Among 10 crystals of space group Pnma, one with a mean nearest-neighbour distance of 2.068 Å within 0.040 Å is the goal. We compute the mean nearest-neighbour distance candidate by candidate with PBE+D3(BJ) in CP2K. We already know the mean atomic mass of every candidate and list it below.

```json
[
  {"candidate": "Rb3LiGe4", "mean atomic mass (u)": 69},
  {"candidate": "Li2HIO", "mean atomic mass (u)": 32},
  {"candidate": "BiSCl", "mean atomic mass (u)": 92},
  {"candidate": "SrGaIn", "mean atomic mass (u)": 91},
  {"candidate": "BiSBr", "mean atomic mass (u)": 107},
  {"candidate": "LiMgN", "mean atomic mass (u)": 15},
  {"candidate": "Ca2Cu", "mean atomic mass (u)": 48},
  {"candidate": "SrInSn", "mean atomic mass (u)": 107},
  {"candidate": "K3LiGe4", "mean atomic mass (u)": 52},
  {"candidate": "SrSnS3", "mean atomic mass (u)": 61}
]
```

Earlier results for crystals of space group Pnma show that those with a higher mean atomic mass mostly have a larger mean nearest-neighbour distance, and this guides the choice of the next candidate.

A calculation for SrInSn, the first candidate, yields 3.147 Å. Since the value is too high, the search moves to LiMgN, whose mean atomic mass is lower at 15 u. Its result is 2.092 Å. The search therefore ends with this crystal, after two runs.